# Tuning the volume per atom of BaTiO3 (Amm2) through the biaxial strain in the (010) plane

The question here is which biaxial strain in the (010) plane brings the volume per atom of BaTiO3 (Amm2) to 12.78 Å³ within 0.03 Å³. It is answered with PET-OMAD-S+D3(BJ) calculations in UPET 0.3.1. At settings other than -1, 0, +1 and +2 %, no runs could be done.

Starting at 0 % gives a value of 12.40 Å³.

Up to this point the value was too low. It is known that stretching a crystal usually gives it more volume, so the search moved to +2 % and obtained 12.80 Å³. This is within the tolerance, so the search ended after two runs.